Calculations with PBEsol+D3 in GPAW are used to find at which pressure the volume per atom of Sb (R-3m) equals 28.793 Å³, within 0.050 Å³. Calculations are available only at 0, 0.5, 1 and 2 GPa.

Starting at 0 GPa, the result is 29.057 Å³. So far the value is too high. It is known that pressure lowers the volume per atom, and this points to 0.5 GPa as the next setting. The calculation there gives 28.772 Å³. That is close enough to the target of 28.793 Å³, and the search stops here.